We determine the pressure at which the mean nearest-neighbour distance of TlBi (CsCl type) reaches 3.403 Å to within 0.003 Å, using r2SCAN calculations in VASP 6.6.1. The settings considered here are limited to 0, 0.5, 1 and 1.5 GPa.

The first calculation, at 0 GPa, gives 3.425 Å. The result to date is too high. It is established that pressure usually brings the atoms closer together, so the search continues with 0.5 GPa, for which a value of 3.411 Å is obtained. From a linear estimate through the last two points, the target should lie at roughly 0.79 GPa. At 1 GPa, the closest available setting, we obtain 3.398 Å. Neither of the neighbouring settings 0.5 GPa and 1 GPa reproduces 3.403 Å within the tolerance, although their results lie on either side of it. The closest value, 3.398 Å, is that of 1 GPa. A linear estimate between the two places the target at about 0.81 GPa.

The table below collects every run reported here, in the sequence in which it was performed.

| pressure (GPa) | mean nearest-neighbour distance (Å) |
|---|---|
| 0 | 3.425 |
| 0.5 | 3.411 |
| 1 | 3.398 |